Using PET-OMAD-S in UPET, I looked for the biaxial strain in the (100) plane at which the in-plane stress of YScInN3 (I4mm) equals -7.646 GPa to within 0.700 GPa. Only the following settings could be computed: -2, -1, +1 and +2 %.

I started at -1 % and got -3.800 GPa. So far the value was too high. It is well established that more stretching needs more tensile stress, so the next setting to try was -2 %, and it gave -7.812 GPa. This is within the tolerance, so the search is over.